Find the thickness of a film with (0001) faces for which the mean nearest-neighbour distance of TiCoO3 (R-3) equals 1.8884 Å, within 0.0020 Å. The calculations use PBEsol and run in Quantum ESPRESSO. Only the following settings can be computed: 4.6, 9.2, 13.8 and 18.4 Å.

The first setting is 4.6 Å. The value there is 1.8453 Å.

Step 2. The value from the first run is too low. That run used an end setting, so all remaining settings lie on one side of it. We take 13.8 Å next. The result is 1.8876 Å. That is within the tolerance, and no further run is needed.